Biaxial strain in the (100) plane and the strain normal to the plane of MgZn7O8 (Cm): locating a target value

Exercise: at which biaxial strain in the (100) plane does the strain normal to the plane of MgZn7O8 (Cm) reach -0.911 %, within 0.200 %? We answer this with calculations using PBEsol in VASP 6.6.1. A calculation is possible at -1.6, -0.8, +0.8 and +1.6 %, but at no other setting.

First, a run at +1.6 %. This gives -1.922 %. The value so far is too low. We know that a crystal that is stretched in a plane usually gets thinner across it. So the next setting is -0.8 %, on the side this points to. It gives 0.960 %.

By a linear estimate, the target is reached at about +0.76 %. We take +0.8 %, the nearest setting. The run gives -0.964 %. The result lies within the tolerance. We are done after three runs.

The next table sums up every run described above. The order is the order of the runs.

| strain (%) | normal strain (%) |
|---|---|
| 1.6 | -1.922 |
| -0.8 | 0.960 |
| 0.8 | -0.964 |